In this protocol the pressure is varied until the minimum direct gap of GaN (wurtzite), calculated with HSE06@PBE in GPAW, matches 3.363 eV within 0.030 eV. The crystal structures were taken from an earlier relaxation with PBEsol. Runs are available at 0, 4, 8 and 16 GPa and at no other setting.

The search opens with a run at 0 GPa, which gives 3.208 eV.

The extreme setting used in the first run produced a value that was too low, which leaves only one side of the range open. The run with 4 GPa follows and gives 3.375 eV. That is close enough to the target, so the search stops at this point, having taken two runs.